At what biaxial strain in the (010) plane does the density of TaWMo2Se8 (Pmm2) reach 8.09 g/cm³, within 0.01 g/cm³? Calculations with PBE+D3(BJ) in VASP 6.6.1 are used to answer this. Runs can be performed only at 0, +0.75, +1.5 and +2.25 %.

The initial run is made at 0 % and gives 8.19 g/cm³. It is known that stretching a crystal usually lowers its density. With the current value too high, the appropriate next setting is therefore +0.75 %, giving 8.09 g/cm³. That result lies within the tolerance, and the search is complete.